Choice of the pressure for a given band gap of Si (diamond)

This section finds the pressure that gives Si (diamond) a band gap of 0.50 eV. The tolerance is 0.01 eV. PBE calculations in Elk 10.4.9 are used. The crystal structures were relaxed beforehand with PBEsol. The available settings are 0, 2, 4, 6 and 8 GPa. No other settings can be run.

First run: 0 GPa, giving 0.57 eV.

The first run used a setting at one end of the range. Its result was too high. Only settings on one side remain, so the next run uses 2 GPa. It gives 0.54 eV.

A linear estimate from the last two runs puts the target near 4.7 GPa. We run at 4 GPa, the closest setting, and get 0.50 eV.

The target is met within the tolerance, and the search is complete.